### Finding a crystal of the desired change in volume per atom among point defects in crystals that contain antimony

In this section, 15 point defects in crystals that contain antimony were searched for one with a change in volume per atom of -2.2 % to within 0.1 %. The runs were made one after another with rev-vdW-DF2 in VASP 6.6.1. Previous calculations supplied the distance to the site's neighbours of all candidates, which are set out in the following table.

```
candidate    crystal structure                                              defect  mean distance to neighbours (Å)
Sb2Te2S                    R3m  7.14% Bi, +1.2% biaxial strain in the (0001) plane                           3.1652
SbI3                       R-3                          Zn-doped, cell of 32 atoms                           2.8695
GeSb2Te3S                  R3m                          Cd-doped, cell of 28 atoms                           3.0498
GeSb2Te3Se                 R3m                          As-doped, cell of 28 atoms                           2.7712
ScGe2SbSe5                P3m1                                            12.5% Ga                           2.8341
Sb2Te2Se                   P-1                          As-doped, cell of 30 atoms                           2.9627
SbTe                     P-3m1                           I-doped, cell of 48 atoms                           3.2967
GeSb2Te4                   R3m                                             6.25% I                           3.2420
BSbN2                     P3m1                           C-doped, cell of 32 atoms                           1.6969
Sb4Te3Se3                  P-1                          Pb-doped, cell of 30 atoms                           3.1353
GeBi3SbTe7                P3m1                           I-doped, cell of 36 atoms                           3.2596
AlGe2SbTe5                P3m1                           I-doped, cell of 36 atoms                           3.1158
GeSb2Te2Se2                R3m                          Sn-doped, cell of 28 atoms                           3.0303
BiSbTe3                   P3m1                                            11.1% As                           3.0243
SnBiSbTe4                  R3m                          Pb-doped, cell of 28 atoms                           3.2189
```

Previous results had indicated that, among point defects in crystals that contain antimony, a larger distance to the site's neighbours usually meant a larger change in volume per atom, and candidates were chosen with this in view.

1. A first calculation, for ScGe2SbSe5 with 12.5% Ga, gave a change in volume per atom of -0.3 %.
2. As the value was above the target, As-doped GeSb2Te3Se was calculated next, having a smaller distance to the site's neighbours, 2.7712 Å. It gave -2.2 %.

The crystal As-doped GeSb2Te3Se met the target with -2.2 %, after two runs.